**The band gap of crystals that contain cadmium and the search for a match**

Among 10 crystals that contain cadmium, we seek one whose band gap is 2.19 eV, within 0.08 eV. Calculations with TASK in VASP 6.6.1 check the candidates one at a time. The structures themselves were not relaxed here. That was done before, with HSE06.

One property is known from the start: the mean atomic mass. The table lists it for every candidate.

\begin{tabular}{lr}
\hline
candidate & mean atomic mass (u) \\
\hline
Mg2CdSe3 (Cc) & 66.32 \\
Mg5CdO6 (P-6m2) & 27.49 \\
AlGa3Cd4As4S4 (R3m) & 69.61 \\
CdSe (wurtzite) & 95.69 \\
CdS (wurtzite) & 72.23 \\
Cd3Hg2SeS4 (I-4m2) & 94.56 \\
CdPb4Te5 (C2/m) & 157.92 \\
AlCdAsSe (R3m) & 73.32 \\
CdP2 (Pna2\_1) & 58.12 \\
CdS (zinc blende) & 72.23 \\
\hline
\end{tabular}

Among crystals that contain cadmium, a higher mean atomic mass mostly goes with a smaller band gap, according to earlier results. The search uses this to pick the next candidate.

1. For CdSe, the first candidate, the band gap is 2.04 eV.
2. That falls short. Next is Cd3Hg2SeS4, whose mean atomic mass is lower at 94.56 u. The calculation yields 1.15 eV.
3. This goes the wrong way. Cd3Hg2SeS4 did not follow the trend, which shows that the mean atomic mass alone does not decide. We continue. To bring the value up, we need a lower mean atomic mass. CdP2 has 58.12 u and gives 2.17 eV.

That matches the target of 2.19 eV. The search ends here, after three runs.